The question is which share of Cu replaced by Ag brings the volume per atom of CuSn (NiAs type) to 23.169 Å³, within 0.200 Å³. Each run uses r2SCAN+SOC in the unnamed code. Runs can be made at 0, 33.3, 66.7, 83.3 and 100 % and at no other settings.

A first calculation at 83.3 % yields 22.410 Å³. That is too low, and one run does not show which way to go. A second run at 100 % gives 23.093 Å³. That meets the target of 23.169 Å³ within tolerance. The search stops here, after two runs.